# Choice of the strain along [110] under uniaxial stress for a prescribed volume per atom of Ba3Ti2TaO9 (P4/mmm)

For Ba3Ti2TaO9 (P4/mmm), the strain along [110] under uniaxial stress required for a volume per atom of 13.827 Å³ within 0.020 Å³ is located by successive MACE-MPA-0 runs in MACE. Calculations are available only at the following settings: -3, -1.5, 0, +1.5 and +3 %.

An initial run at 0 % gives 13.652 Å³.

It is known that stretching a crystal usually gives it more volume. As the value so far is too low, the search moves to +3 %, which gives 13.839 Å³. This agrees with the target within the tolerance. The search ends after two runs.